The question is at which pressure the volume per atom of Mn3Ge (P6_3/mmc) reaches 10.686 Å³, within 0.040 Å³. I answered it with SOGGA calculations in VASP. The choice is limited to 0, 4, 8, 12 and 16 GPa, so any answer has to be one of those.

A first calculation at 8 GPa comes out at 11.027 Å³.

The value so far is too high. Since pressure lowers the volume per atom, the next setting to try is 12 GPa, and that gives 10.860 Å³.

A linear estimate from the last two runs says about 16.2 GPa. So the next run is at 16 GPa, the nearest available, giving 10.702 Å³.

That is within the tolerance, so the search stops here.